The aim was to identify, among 12 palladium-doped crystals, a crystal whose change in volume per atom equals 0.6 % to within 0.1 %. Calculations at the HSE06 level were run with the unnamed code for one candidate at a time. From earlier calculations, the following values of distance to the site's neighbours are available for the candidates.

| candidate | crystal structure | defect | mean distance to neighbours (Å) |
|---|---|---|---|
| W | bcc | Pd-doped, cell of 32 atoms | 2.7621 |
| RuO2 | P4_2/mnm | Pd-doped, cell of 24 atoms | 1.9941 |
| AuSn | NiAs type | Pd-doped, cell of 32 atoms | 2.7884 |
| SrNi2Ge | P6_3/mmc | Pd-doped, cell of 32 atoms | 2.5426 |
| MgO | rock salt | Pd-doped, cell of 54 atoms | 2.1993 |
| AlCuO2 | P6_3/mmc | Pd-doped, cell of 32 atoms | 1.9866 |
| HfSiO4 | I4_1/amd | Pd-doped, cell of 48 atoms | 1.8572 |
| Cu3Au | Cu3Au type | Pd-doped, cell of 32 atoms | 2.6402 |
| MnPt3 | Cu3Au type | Pd-doped, cell of 32 atoms | 2.7689 |
| ZnTe | wurtzite | Pd-doped, cell of 36 atoms | 2.6404 |
| Pt5Rh | P4/mmm | Pd-doped, cell of 54 atoms | 2.7455 |
| AlRu | CsCl type | Pd-doped, cell of 32 atoms | 2.5806 |

Earlier results for palladium-doped crystals show that those with a larger distance to the site's neighbours mostly have a smaller change in volume per atom. This is used to guide the choice of candidates.

The search was started with Pd-doped Pt5Rh. Its change in volume per atom was found to be -0.1 %.

The value falls short of the target. Accordingly, Pd-doped SrNi2Ge, whose distance to the site's neighbours is smaller at 2.5426 Å, was calculated next and yielded 1.1 %.

A linear estimate from the last two results placed the target at a distance to the site's neighbours of about 2.6271 Å. The nearest candidate left was Pd-doped Cu3Au (2.6402 Å), which gave -0.8 %.

Drawing a straight line through the previous two results pointed to a distance to the site's neighbours of about 2.5683 Å. Among those left, Pd-doped AlRu (2.5806 Å) was closest. Its result was 0.6 %.

The target of 0.6 % is thus met within the tolerance, and the search is concluded after four runs.